Crystals of space group P-1: identification of a crystal with a target formation energy

This section searches 14 crystals of space group P-1 for a formation energy of -2.19 eV/atom, within 0.09 eV/atom. Calculations are done individually with VASP, using PBEsol.

Values of volume per atom for each candidate, from earlier calculations, are listed below.

| candidate | volume per atom (Å³) |
|---|---|
| La4ScIn3O12 | 13.726 |
| K4TeO5 | 16.681 |
| HfTaW2O8 | 11.572 |
| ZnAl3In | 18.005 |
| K4TiO4 | 18.697 |
| NaMnO2 | 10.687 |
| TaVSe5 | 21.108 |
| TaVS5 | 18.280 |
| NbBiO4 | 13.444 |
| ZrHfGe2O8 | 10.920 |
| TiTa2NbO8 | 11.404 |
| YNbO4 | 12.177 |
| BaSrCu2O4 | 15.130 |
| TaVO5 | 11.035 |

In earlier results for crystals of space group P-1, volume per atom and formation energy mostly increase together. Candidates are chosen accordingly.

For TaVSe5, the first candidate, the calculated formation energy is -0.51 eV/atom. Too high. Moving to a smaller volume per atom, the next run is BaSrCu2O4 (volume per atom 15.130 Å³), with a result of -1.77 eV/atom. A linear estimate from the last two results gives a volume per atom of roughly 13.137 Å³. The closest remaining candidate is NbBiO4 (13.444 Å³), with a result of -2.23 eV/atom. This crystal is the one sought, and the search ends.